The question was at which biaxial strain in the (0001) plane the mean nearest-neighbour distance of RuBiO3 (R3c) reaches 2.116 Å, to within 0.003 Å. I've tried to answer it with PBEsol calculations in VASP. The set-up only allows runs at -3, -1.5, 0, +1.5 and +3 %, so I can't check any intermediate values.

A first calculation at +3 % came out at 2.132 Å. So far the value had come out too high. As stretching a crystal usually moves its atoms apart, the sensible next step was +1.5 %, and that run gave 2.115 Å. That falls within the tolerance, so no further runs were needed. Interpolating between the runs, exactly 2.116 Å would be reached at about +1.59 %.